We want the biaxial strain in the (001) plane at which Cu3Ag3Sn2 (Pmm2) has a volume per atom of 17.33 Å³, to within 0.02 Å³, and we find it with MACE-MPA-0 calculations in MACE. Runs are possible at -2, -1, 0, +1 and +2 %, and at no other settings.

At 0 %, the first calculation comes out at 17.09 Å³. With the current value too low, we can use a simple physical fact. Stretching a crystal usually gives it more volume. Following this, the search moves to +1 % and obtains 17.21 Å³. The last two runs, joined by a straight line, reach the target at roughly +2.0 %. So the next run is at +2 %, the nearest setting available, giving 17.34 Å³. This is close enough to the target of 17.33 Å³, and the search stops.